Problem: which of 10 crystals that contain zirconium has a volume per atom of 14.8 Å³, within 0.2 Å³? The volume per atom is calculated with PBE in VASP 6.6.1, one candidate at a time.

Each candidate's mean atomic mass is listed here:

```
candidate	mean atomic mass (u)
ZrIrP2 (P4/nmm)	86.3
ZrFeSi (Pnma)	58.4
ZrC (zinc blende)	51.6
ZrGeO4 (Pmc2_1)	38.0
ZrAl8Fe4 (I4/mmm)	40.8
ZrC2 (I4_1/amd)	38.4
Zr2TiO6 (I4/mmm)	36.3
ZrHfSnS6 (P3m1)	64.5
ZrSi2N4 (I-42d)	29.1
Zr2Hf2Ni7Ge6 (Fmmm)	81.5
```

Among crystals that contain zirconium, a higher mean atomic mass has mostly gone with a larger volume per atom in earlier results, so the search uses this as a guide. First comes Zr2TiO6. Its volume per atom is 10.6 Å³. Since the value is too low, the search moves to a higher mean atomic mass. The choice is ZrFeSi (58.4 u), which gives 14.9 Å³. Here the crystal meets the target of 14.8 Å³, and no further candidates need checking.